I have 8 crystals of space group C2 to choose from and want one with a minimum direct gap of 3.180 eV, within 0.080 eV. The minimum direct gap is calculated with HSE03 in the unnamed plane-wave code, candidate by candidate. The geometries were fixed in advance by a relaxation with PBEsol, and these calculations used them as they were.

The table below gives the mean atomic mass of each candidate, which is known in advance.

| candidate | mean atomic mass (u) |
|---|---|
| Na8Ti3SnO12 | 26.59 |
| Si3Ge3N8 | 29.59 |
| NaCuH2Se2 | 41.08 |
| Si3CO8 | 18.69 |
| NaCuH2S2 | 25.45 |
| NaCuH2O2 | 20.09 |
| Ge3CO8 | 29.82 |
| Sn3CO8 | 41.34 |

Earlier results for crystals of space group C2 show that those with a higher mean atomic mass mostly have a smaller minimum direct gap. I use this to guide my choice.

My first calculation is for NaCuH2O2, and it gives 4.085 eV.

That is too high, so I turn to a crystal with a higher mean atomic mass: NaCuH2S2, whose mean atomic mass is 25.45 u. It gives 3.854 eV.

A linear estimate based on the last two results points to a mean atomic mass of about 41.09 u. With 41.08 u, NaCuH2Se2 is the closest candidate left. It gives 3.203 eV.

With this crystal I have found the one with 3.180 eV, after three runs in all.